Which strain along [010] under uniaxial stress gives MgGeO3 (Cmcm) a minimum direct gap of 2.880 eV within 0.007 eV? Runs with PBEsol in FLEUR answer this. Geometries come from a relaxation with r2SCAN. Runs are possible only at 0, +0.75, +1.5 and +2.25 %.

Run 1 at 0 %: 2.917 eV.
With the value from the extreme setting too high, the search moves inward to +0.75 %, which gives 2.876 eV.
The search is complete after two runs, as this result lies within tolerance.
Interpolating between runs gives about +0.677 % for exactly 2.880 eV.